We're looking through 14 films that contain selenium for a minimum direct gap of 0.7 eV, with a tolerance of 0.1 eV. The minimum direct gap of each candidate is calculated with PBEsol in the unnamed code as we go. We can write down the mean nearest-neighbour distance for each candidate, since earlier calculations already give it:

```
candidate	crystal structure	film	mean nearest-neighbour distance (Å)
Zn5Te2Se2S(11-20)	R3m	4.1 Å	2.3883
Zn4Se3S(11-20)	R3m	7.9 Å	2.3465
Ag2SiSe3(100)	Cmc2_1	12.0 Å	2.3644
ZnHgTeSe(11-20)	R3m	8.6 Å	2.5008
Mg2Zn2TeSe3(11-20)	–	8 Å, Te at the surface	2.4532
Zn4HgTe2Se3(11-20)	R3m	4.2 Å	2.4474
Mg2CdSeS2(010)	Cmc2_1	10.7 Å	2.4341
Mg6Se5S(010)	C2/m	5.7 Å	2.6172
Pb7Se2S5(100)	C2/m	8.2 Å	2.7337
ZnGaAgSe3(010)	Cm	8.0 Å	2.4079
Mg2CdSe3(010)	Cc	6.3 Å	2.5302
Hg5Te2Se2S(11-20)	R3m	8.8 Å	2.6148
In2CuAgTe2Se2(100)	C2	12.2 Å	2.5201
ZnCdHg4Se6(010)	Cm	12.8 Å	2.5396
```

We can lean on earlier results here. For films that contain selenium, a larger mean nearest-neighbour distance mostly comes with a smaller minimum direct gap.

First up is Zn5Te2Se2S(11-20), at 2.5 eV. That is too high, so a crystal with a larger mean nearest-neighbour distance comes next: Mg6Se5S(010), with a mean nearest-neighbour distance of 2.6172 Å. It gives 0.2 eV. Drawing a straight line through these two points, the target falls near a mean nearest-neighbour distance of 2.5674 Å. Closest among the remaining crystals is ZnCdHg4Se6(010) (2.5396 Å), which gives 0.5 eV. Taking a straight line through the last two results, the target lands at a mean nearest-neighbour distance near 2.4879 Å, so we try ZnHgTeSe(11-20), at 2.5008 Å, and get 0.9 eV. If the change between the last two results were linear, the target would sit at a mean nearest-neighbour distance of about 2.5202 Å. Among those left, In2CuAgTe2Se2(100) is closest at 2.5201 Å. It gives 0.7 eV. So this is the crystal we were looking for.